Using VASP 6.6.1 with r2SCAN, we search for the biaxial strain in the (0001) plane at which the volume per atom of Ti3VAl2C2 (P3m1) comes to 13.13 Å³ within 0.03 Å³. The choice is restricted to the settings -1, 0, +1 and +2 %, since runs are possible at these values only.

The first run, at +1 %, gives 13.50 Å³. So far the value is too high. Since stretching a crystal usually gives it more volume, the next run moves to the side that this points to, with −1 %, and gives 13.11 Å³. This meets the tolerance, and the search ends here, having taken two runs in total.